### Fermi velocity of Si2GeC (P3m1) as a function of pressure

This section searches for the pressure that gives Si2GeC (P3m1) a Fermi velocity of 6.45 ×10⁵ m/s, with a tolerance of 0.04 ×10⁵ m/s. All runs use PBEsol, as implemented in VASP. The available settings are limited to 0, 2, 4 and 6 GPa.

We start at 0 GPa, which gives 5.59 ×10⁵ m/s. With the extreme setting already giving too low a value, only settings in one direction are left to test. Next is 2 GPa, with a result of 5.90 ×10⁵ m/s. From a linear estimate through the last two points, the target lies at about 5.5 GPa. The run at the nearest available setting, 6 GPa, gives 6.46 ×10⁵ m/s. This run is within the tolerance, and the search concludes after three runs.